At which biaxial strain in the (001) plane does the maximum atomic spin moment of MnMoGe2 (P2_1) reach 2.49 μB, within 0.01 μB? Calculations with PBE in Quantum ESPRESSO 7.5 answer this. Only the settings -2, -1, 0, +1 and +2 % are available for runs.

The first run, at +1 %, gives 2.67 μB. The value is too high. A single run gives no direction, so we try -1 %. The result is 2.55 μB. A straight line through the last two runs reaches the target at about -2.0 %. The nearest available setting is -2 %. It gives 2.49 μB. This is close enough to the target of 2.49 μB. The search stops here.